# Finding the biaxial strain in the (110) plane that gives FeNi6Pt (P4/mmm) a chosen mean nearest-neighbour distance

For FeNi6Pt (P4/mmm), I searched for the biaxial strain in the (110) plane that gives a mean nearest-neighbour distance of 2.4576 Å within 0.0010 Å, using calculations with PBEsol in VASP. Runs were possible only at -1, -0.5, 0, +0.5 and +1 %, so I had to choose from these values.

The first calculation was at 0 %, and the result was 2.4662 Å.

Because stretching a crystal usually moves its atoms apart, and my value was too high, I tried -0.5 % next and obtained 2.4576 Å.

Since this lies within the tolerance, I took it as the final result and stopped.